The target was a mean nearest-neighbour distance of 2.1779 Å for GaAg2BS4 (I-4), with a tolerance of 0.0030 Å, and the setting to find was the share of S replaced by Se. All runs used r2SCAN in the unnamed code. The calculations could only be run at 0, 25, 50, 75 and 100 %.

I started at 0 %, which gave 2.1391 Å. The result from the first run, made at an end setting, was too low. Because no setting existed past that end, the search could only continue in one direction, and 50 % gave 2.1786 Å. This was within tolerance. The run at 50 % gave 2.1786 Å, close enough to 2.1779 Å, and the search took two runs.